Calculations with PBE in the unnamed plane-wave code locate the pressure that brings the density of BaLa2TiO6 (R32) to 5.104 g/cm³, within 0.030 g/cm³. The runs are restricted to 0, 2, 4 and 8 GPa.

A first calculation at 2 GPa yields 5.253 g/cm³. It is known that pressure raises the density. As the value obtained so far is too high, 0 GPa is chosen next and yields 5.096 g/cm³.

As this lies within the tolerance, no further runs are needed. The search took two runs. The exact target of 5.104 g/cm³ corresponds, by interpolation, to about 0.10 GPa.